We seek the share of P replaced by As at which LiZnP (half-Heusler) has a mean nearest-neighbour distance of 2.55 Å. A deviation of 0.01 Å is accepted. The mean nearest-neighbour distance is calculated with PET-OMAD-S, using UPET. Only the settings 0, 25, 50, 75 and 100 % can be computed. Values between them are not available.

At 75 %, the starting point, the value is 2.50 Å. The value is too low, but one run gives no direction. A further run at 50 % is needed. It yields 2.49 Å.

This step took us in the wrong direction. A run at 100 %, on the other side, gives 2.55 Å. The result is close enough to 2.55 Å. The search is complete after three runs.